### Which of the crystals that contain molybdenum has the Young's modulus I was after

I wanted to find, among 12 crystals that contain molybdenum, one with a Young's modulus of 345 GPa give or take 9 GPa. Each candidate was calculated in turn with PET-MAD-S 1.6 in UPET.

For each candidate, the formation energy is known from earlier calculations and is shown below.

| candidate | structure | formation energy (eV/atom) |
|---|---|---|
| VMoGe4 | P2_1/m | -0.1356 |
| Nb3AlPtMo3 | Pmm2 | -0.3139 |
| In2MoB2 | Imm2 | 0.3940 |
| NbVMoSi6 | P2 | -0.4552 |
| Hf2Mo2CN3 | P-6m2 | -0.8803 |
| NbMo3 | P4/mmm | -0.0577 |
| Zr3WMo2N6 | P3m1 | -0.9333 |
| Ti3Al4Mo3 | Amm2 | -0.2646 |
| TaW2MoN4 | P3m1 | -0.5275 |
| NbMo2 | Fmmm | -0.0439 |
| Ta3MoC4 | Pm-3m | -0.5205 |
| Ta2WMoCN | P2/m | -0.5085 |

For crystals that contain molybdenum, earlier results show that those with a higher formation energy mostly have a lower Young's modulus, so I used that to guide the choice.

1. The first candidate is In2MoB2, and its Young's modulus comes out as 116 GPa.
2. That is too low. The next candidate has a lower formation energy. It is NbVMoSi6, at -0.4552 eV/atom, and it gives 348 GPa.

So this crystal is the answer, after two runs.